# The mean nearest-neighbour distance of GaBP2 (P-4m2) and the pressure that delivers it

The aim here is to find the pressure at which GaBP2 (P-4m2) has a mean nearest-neighbour distance of 2.081 Å, give or take 0.002 Å, using calculations with PBEsol in VASP. The choice is limited, as the calculations can be carried out only at 0, 1.5, 3 and 4.5 GPa.

A first calculation at 0 GPa comes out at 2.103 Å. So far the value is too high. Since pressure usually brings the atoms closer together, the next setting to try is 1.5 GPa, which gives 2.094 Å. A linear estimate from the last two runs points to roughly 3.7 GPa, so the next run is at 3 GPa, the nearest available, giving 2.086 Å. Drawing a straight line through the two most recent results puts the target near 3.9 GPa. We run at 4.5 GPa, the closest setting on offer, and get 2.078 Å. No available setting hits the target. The neighbouring settings 3 GPa and 4.5 GPa bracket 2.081 Å, yet both miss it by more than the tolerance allows. The nearest result comes from 4.5 GPa, with 2.078 Å. Interpolating linearly between them puts the target at roughly 3.9 GPa.